Our aim was to identify, among 9 crystals of two elements, a crystal with a mean nearest-neighbour distance of 2.01 Å to within 0.04 Å. Each candidate's mean nearest-neighbour distance was calculated in turn with r2SCAN+rVV10 in VASP 6.6.1.

The following table lists the candidates together with their mean atomic mass, known in advance.

```
candidate   structure  mean atomic mass (u)
SeO2       P2_12_12_1                  37.0
PbO2             Pnnm                  79.7
RhTe2       CdI2 type                 119.4
AlAg           P4/mmm                  67.4
MgC2           rutile                  16.1
CuCl2            C2/m                  44.8
VB               Cmcm                  30.9
Si3C            P-4m2                  24.1
WO2          P6_3/mmc                  71.9
```

Within crystals of two elements, earlier results show the mean atomic mass and the mean nearest-neighbour distance rising together for the most part, with a higher mean atomic mass mostly meaning a larger mean nearest-neighbour distance, and this informed the order of the search.

We began with SeO2 and obtained a mean nearest-neighbour distance of 1.69 Å.

As that fell short of the target, WO2 followed, a crystal with a higher mean atomic mass (71.9 u), and it gave 2.04 Å.

With this result the sought crystal had been found, and no further candidates were examined.